## Searching among crystals of four elements for a given transverse speed of sound

The question was which of 10 crystals of four elements would reach a transverse speed of sound of 3.17 km/s, to within 0.07 km/s. To answer it, the transverse speed of sound was calculated for one candidate after another with PBEsol, using VASP.

The known mean atomic mass of the candidates is listed in the next table.

| candidate | mean atomic mass (u) |
|---|---|
| Ba2NbAlO6 (Fm-3m) | 49.1 |
| BaHf2SnO6 (Pmm2) | 70.9 |
| Zr2SiGeO8 (I-4) | 34.3 |
| BaTaSbO6 (P312) | 59.6 |
| GaInBP3 (P3m1) | 48.0 |
| Y2AlGaO6 (R3) | 37.1 |
| NaLiNb2O6 (C2/c) | 31.2 |
| ZnAl2SiAs4 (I-42m) | 55.9 |
| Sc2AsPO8 (I-4m2) | 27.0 |
| Zr2TiNbN4 (P-6m2) | 47.4 |

Earlier results for crystals of four elements showed that those with a higher mean atomic mass mostly had a lower transverse speed of sound, and this was used to guide the choice of candidates.

The first candidate was Y2AlGaO6, with a calculated transverse speed of sound of 3.86 km/s.

To bring the value down, a candidate with a higher mean atomic mass was needed. The choice was Ba2NbAlO6, at 49.1 u, and its result was 4.00 km/s.

The result for Ba2NbAlO6 moved away from the target, against the rule of thumb, which showed that the mean atomic mass was not all that mattered. The search continued. To bring the value down, a candidate with a higher mean atomic mass was needed. The choice was BaTaSbO6, at 59.6 u, and its result was 2.50 km/s.

A linear estimate from the last two results placed the target at a mean atomic mass of about 54.9 u. The nearest candidate left was ZnAl2SiAs4 (55.9 u), which gave 3.14 km/s.

This identified the crystal that had been sought, so no more candidates were checked.